Finding the share of Zn replaced by Hg that gives ZnS (wurtzite) a chosen lattice parameter c

This search looks for the share of Zn replaced by Hg that gives ZnS (wurtzite) a lattice parameter c of 6.27 Å. The tolerance is 0.03 Å. Each run uses PBEsol in VASP 6.6.1. Settings are fixed in advance. They are 0, 25, 50, 75 and 100 %, and runs are possible at these only.

At 50 %, the first calculation gives 6.52 Å. Too high so far. To find the direction, the next run is at 75 %. The result is 6.67 Å. A straight line through the last two runs reaches the target at about 8 %. The nearest available setting is 0 %. It gives 6.21 Å. Between 0 % and 50 %, the value passes the target. The run at 25 % splits that range. It yields 6.37 Å. The target, 6.27 Å, sits between two neighbouring settings. These are 0 % and 25 %. Each result is outside the tolerance. 0 % gives the nearer value, 6.21 Å. Interpolating between them gives roughly 9 %.